A density of 9.746 g/cm³, within 0.020 g/cm³, is targeted for WSe2 (P6_3/mmc) by varying the strain along [0001] under uniaxial stress. All runs were made in GPAW with PBE+D3(BJ). The available settings are limited to -3.6, -2.4, -1.2 and 0 %.

A first calculation was made at 0 %, giving 9.553 g/cm³. The value so far is too low. Since stretching a crystal usually lowers its density, the next run uses −1.2 %, which gives 9.655 g/cm³. A linear estimate from the last two runs puts the target at about −2.3 %. The closest setting available, −2.4 %, was used and gives 9.755 g/cm³. This falls within the tolerance, so the search is complete after three runs.